This workflow searches 9 crystals that contain nitrogen for a minimum optical phonon frequency of 90 cm⁻¹, accepting results within 7 cm⁻¹. Each candidate is calculated in turn with LDA in CP2K 2026.2.

Earlier calculations give the following values of bulk modulus for the candidates.

| candidate | structure | bulk modulus (GPa) |
|---|---|---|
| Al3BP2N2 | P-4m2 | 153.90 |
| Al3PN2 | Imm2 | 146.70 |
| Sn3N4 | I-43d | 107.58 |
| YGaN2 | P3m1 | 138.03 |
| Al4PN3 | P-43m | 157.33 |
| GaBN2 | R3m | 255.16 |
| In3AsPN | P3m1 | 76.46 |
| B4P3N | P-43m | 199.97 |
| GaAlN2 | R3m | 159.53 |

In earlier results for crystals that contain nitrogen, crystals whose bulk modulus is higher mostly have a minimum optical phonon frequency that is higher as well. This trend steers the search.

The search starts with GaBN2. Its minimum optical phonon frequency comes out at 264 cm⁻¹.

The result lies above the target. We therefore move to a lower bulk modulus and try Al4PN3 (157.33 GPa), which gives 244 cm⁻¹.

Since the value is too high, In3AsPN is tried next because of its lower bulk modulus of 76.46 GPa. Its result is 38 cm⁻¹.

Drawing a straight line through the two most recent results points to a bulk modulus near 96.87 GPa. We therefore try Sn3N4 (107.58 GPa) and obtain 89 cm⁻¹.

This crystal meets the target of 90 cm⁻¹, which concludes the search after four runs.